### The in-plane stress of Ir (fcc) as a function of biaxial strain in the (001) plane

This brief looks for the biaxial strain in the (001) plane at which Ir (fcc) has an in-plane stress of 8.32 GPa, to within 2.00 GPa. The calculations use optB86b-vdW and are run with VASP. For reference, the available settings are -3, -1.5, +1.5 and +3 %, and no others.

A first run is made at +3 %. The result is 16.85 GPa. It is known that more stretching needs more tensile stress. With the current value too high, the next setting to try is -1.5 %, which yields -10.81 GPa. The last two points define a straight line that meets the target at about +1.6 %. At +1.5 %, the closest available setting, the value is 9.17 GPa. That is close enough to the target of 8.32 GPa, and the search stops here.